At what biaxial strain in the (001) plane does MgCd3S4 (Cmmm) have a mean nearest-neighbour distance of 2.61 Å, within 0.01 Å? Calculations with PBEsol in VASP answer this. Calculations are available only at the following settings: -3.6, -2.4, -1.2 and 0 %.

At 0 %, the starting point, the result is 2.66 Å.

Given that stretching a crystal usually moves its atoms apart, and that the present result is too high, the search continues with −1.2 %. The value there is 2.64 Å.

The last step went the right way but not far enough, so the next run goes further, to −2.4 %. It gives 2.61 Å.

Here the result is close enough to 2.61 Å to fall within the tolerance, which ends the search.